The strain along [100] under uniaxial stress at which the transverse strain of Bi2SeO2 (I4/mmm) reaches 0.480 %, within 0.050 %, is sought here by calculations with PET-MAD-S 1.6 in UPET. The settings considered here are restricted to -1.5, -0.75, +0.75 and +1.5 %.

The search is begun at +1.5 %, where -0.452 % is found.

It is known that a crystal that is stretched in one direction usually shrinks across it. With the current value too low, the calculation was therefore repeated at +0.75 %, which yielded -0.225 %.

A linear estimate from the last two runs places the target near -1.58 %. The closest setting available is -1.5 %, and it yields 0.454 %.

The result is therefore sufficiently close to the target of 0.480 %, and no further runs were needed.